The task was to find the pressure at which the c-axis product of resistivity and mean free path of NbN (NiAs type) reached 16.8 ×10⁻¹⁶ Ω m², within 0.1 ×10⁻¹⁶ Ω m². This was determined with PBE calculations in VASP. No runs could be made outside the settings 0, 5, 10, 15 and 20 GPa.

The starting point was 0 GPa. The result was 17.1 ×10⁻¹⁶ Ω m². Since the first run was already at the limit of the range and gave too high a value, the remaining settings all lay in one direction. 10 GPa was selected next. Result: 16.5 ×10⁻¹⁶ Ω m².

A linear estimate from the last two results put the target at about 5.0 GPa. The run was made at 5 GPa, the closest setting, and gave 16.8 ×10⁻¹⁶ Ω m². The target of 16.8 ×10⁻¹⁶ Ω m² was met at 5 GPa, with 16.8 ×10⁻¹⁶ Ω m², after three runs.